The biaxial strain in the (001) plane at which the mean nearest-neighbour distance of VRuO4 (P2_1/c) equals 1.907 Å within 0.001 Å is sought. Calculations are carried out with PET-OMAD-S in UPET. The available settings are limited to -2, -1, 0, +1 and +2 %, and no runs are possible at other values.

The first run is made at 0 % and gives 1.916 Å.
Because stretching a crystal usually moves its atoms apart and the current value is too high, -1 % is chosen for the next run. It yields 1.911 Å.
A linear estimate places the target at about -1.8 %. Since -2 % is the nearest setting available, the next run is made there, with a result of 1.905 Å.
The target of 1.907 Å is bracketed by the results for -2 % and -1 %, two adjacent settings, and no further setting can be tried. Since neither result is within the tolerance, the search is ended without a match. The closest result, 1.905 Å, belongs to -2 %. Interpolating linearly gives about -1.7 % for the target.